The aim here is to find the strain along [110] under uniaxial stress that gives ZrNbO4 (P4/mmm) a density of 6.48 g/cm³ within 0.01 g/cm³. All calculations were done with PBEsol in VASP. Only 0, +1.2, +2.4 and +3.6 % can be used as settings.

The first run, at 0 %, gives 6.57 g/cm³. At this point the result was too high. It is known that stretching a crystal usually lowers its density, so the next run used +1.2 % and gave 6.53 g/cm³. A linear estimate from the last two points gives about +2.7 %, so I chose the nearest available setting, +2.4 %. This yields 6.49 g/cm³. This falls within the tolerance, which ends the search after three runs.

I summarize every run from this section in the following table, in the order in which it was made.

```
strain (%)	density (g/cm³)
0	6.57
1.2	6.53
2.4	6.49
```